# Which strain along [010] under uniaxial stress brings the density of CdSnO3 (Pnma) to a set value?

For CdSnO3 (Pnma), find the strain along [010] under uniaxial stress that gives a density of 7.399 g/cm³, to within 0.004 g/cm³. You compute each setting with PET-OMat-S+D3(BJ) in UPET 0.3.1. You can run the calculation only at 0, +0.75, +1.5 and +2.25 %.

The first run, at +2.25 %, gives 7.375 g/cm³. The current value is too low. From physics we know that stretching a crystal usually lowers its density, so +1.5 % is the sensible next choice. It yields 7.401 g/cm³.

This lies within the tolerance, so the search stops. Between the runs, the value would hit exactly 7.399 g/cm³ near +1.558 %.